This search looks among 10 films with (100) faces that contain oxygen for one whose electron affinity is 3.399 eV within 0.100 eV, calculating candidates one by one with PBEsol in GPAW. All structures had previously been relaxed with PBE, a different method from the one used for the properties.

Values of the band gap from earlier calculations are available for all candidates and appear in the table that follows.

\begin{tabular}{lrrr}
\hline
candidate & crystal structure & film & band gap (eV) \\
\hline
AlGaO3(100) & C2/m & 5.9 Å & 2.94 \\
ZrTiO4(100) & I-4m2 & 3.9 Å & 3.43 \\
ZrHfO4(100) & I-4m2 & 8.1 Å & 3.85 \\
SnSiO4(100) & P2\_1 & 9.3 Å & 2.46 \\
CsClO3(100) & Pmn2\_1 & 9.8 Å & 5.16 \\
SnO2(100) & – & 7 Å, O at the surface & 1.46 \\
HfTiO4(100) & I-4m2 & 7.8 Å & 2.96 \\
ZrO2(100) & Pca2\_1 & 10.6 Å & 3.69 \\
Al2O3(100) & C2/m & 5.8 Å & 4.16 \\
Ti2SO3(100) & – & 9 Å, S at the surface & 0.17 \\
\hline
\end{tabular}

Since earlier results for films with (100) faces that contain oxygen show a larger band gap mostly accompanying a smaller electron affinity, the search among them relied on this tendency.

For the first candidate, ZrHfO4(100), the calculation gives 2.922 eV.

With the result too low, the search moves to ZrTiO4(100), whose band gap of 3.43 eV is smaller, and obtains 3.819 eV.

A straight line through the last two results puts the target at a band gap of about 3.63 eV. Of the remaining candidates, ZrO2(100) comes closest (3.69 eV), and it gives 3.449 eV.

That places it within the tolerance, and the search concludes after three runs.